The aim was to find the biaxial strain in the (0001) plane at which ZrHfC2 (R-3m) has a volume per atom of 12.27 Å³, to within 0.04 Å³, using PBE calculations in CP2K. The available runs are restricted to -2, -1, 0, +1 and +2 %, and intermediate settings were not computed.

The search began at 0 %, where the value is 12.66 Å³. So far the result is too high. Because stretching a crystal usually gives it more volume, the search continued with -1 % and obtained 12.47 Å³.

By a linear estimate from the last two results the target lies near -2.1 %, so the next run was at -2 %, the closest available, giving 12.29 Å³. The result falls within the tolerance, so no further runs are needed. In total the search took three runs.